# Target maximum zone-centre phonon frequency without LO shift in crystals that contain bismuth

Target: a maximum zone-centre phonon frequency without LO shift of 192.57 cm⁻¹, within 9.00 cm⁻¹. Candidates: 13 crystals that contain bismuth. Method: PET-MAD-S 1.6+D3(BJ) in UPET, one candidate at a time. Earlier calculations give the bulk modulus of every candidate. The values are listed below.

```
candidate           bulk modulus (GPa)
LiWBiO6 (Imma)                   98.77
Bi6Te3Se4S2 (C2/m)               33.95
Li2LaBiS4 (C2/m)                 46.38
BiSb3Te4Se2 (Cm)                 28.19
BiAsTe2Se (R3m)                  33.08
BiSb3Te2Se4 (Pm)                 34.38
Li3BiSe3 (R3c)                   26.28
BiSb3Te3Se3 (Cm)                 31.86
Li2InBiS4 (C2/m)                 49.99
BiSbSe3 (R3m)                    36.42
CuBiSbCl (P3m1)                  34.29
BiSb3Te5Se (Cm)                  28.45
GeSnBi4Se8 (Cm)                  34.48
```

Among crystals that contain bismuth, a higher bulk modulus mostly goes with a higher maximum zone-centre phonon frequency without LO shift. Earlier results show this, and the search uses it.

First candidate: Li2InBiS4. Result: 292.58 cm⁻¹. Too high. We pick a candidate with a lower bulk modulus, BiSbSe3 (36.42 GPa). The result is 202.79 cm⁻¹. By a straight line through the last two points, the target lies at a bulk modulus near 34.88 GPa. We pick GeSnBi4Se8, with 34.48 GPa. It gives 205.88 cm⁻¹. GeSnBi4Se8 goes the wrong way. The bulk modulus alone does not decide the result. We continue. To bring the value down, the next candidate is BiAsTe2Se, with a lower bulk modulus of 33.08 GPa. It gives 203.07 cm⁻¹. Above the target, so we move to a lower bulk modulus. BiSb3Te3Se3 has 31.86 GPa and gives 193.22 cm⁻¹. This is the one that was looked for. The search stops after five runs.